The question here is at which share of Bi replaced by Sb the band gap of Bi2Te2Se (single layer) reaches 0.937 eV, within 0.010 eV. We answer it with PBE calculations in VASP 6.6.1. The calculations are restricted to the following settings: 0, 25, 50, 75 and 100 %.

A first calculation at 50 % gives a value of 0.849 eV. This is too low, and a single run does not show which way to go. A second run at 75 % gives 0.836 eV. The last step went the wrong way, so the next run is at 25 %, on the other side. It gives 0.938 eV. The result is close enough to the target of 0.937 eV, and the search stops after three runs. An interpolation between the calculated points places the exact value of 0.937 eV near 25.3 %.